For MoP2 (C2/m), the biaxial strain in the (001) plane is sought at which the density of states near the Fermi level comes to 0.29 states/eV per atom, with a tolerance of 0.01 states/eV per atom. Each run is a PBE calculation in SIESTA. Calculations are available only at -1.5, 0, +1.5 and +3 %.

At 0 %, the starting point, the value is 0.25 states/eV per atom. A value below the target after one run leaves the direction open, so the next run is placed at −1.5 %. The result is 0.22 states/eV per atom. A straight line through the previous two results crosses the target at about +2.0 %. Taking the nearest available setting, +1.5 %, yields 0.29 states/eV per atom. This lies within the tolerance, and the search ends after three runs.